Which value of the pressure brings InGeBiTe4 (I-4m2) to the wanted volume per atom

To see where the volume per atom of InGeBiTe4 (I-4m2) comes to 29.3 Å³ within 0.2 Å³, I varied the pressure and calculated each case with MACE-MPA-0 in MACE 0.3.16. The settings available to me are 0, 2, 4, 6 and 8 GPa, and nothing in between.

The first calculation was at 0 GPa. It came out at 33.0 Å³. The last result was too high, and since pressure lowers the volume per atom, 2 GPa was the sensible next setting. That run gave 31.5 Å³. A linear estimate from the two latest runs gives about 4.9 GPa. The nearest available setting is 4 GPa, and there the result was 30.3 Å³. From a linear estimate based on the last two results, the target should lie near 5.7 GPa. I ran the closest available setting, 6 GPa, and got 29.3 Å³. This is close enough to 29.3 Å³, and the search ended with that run.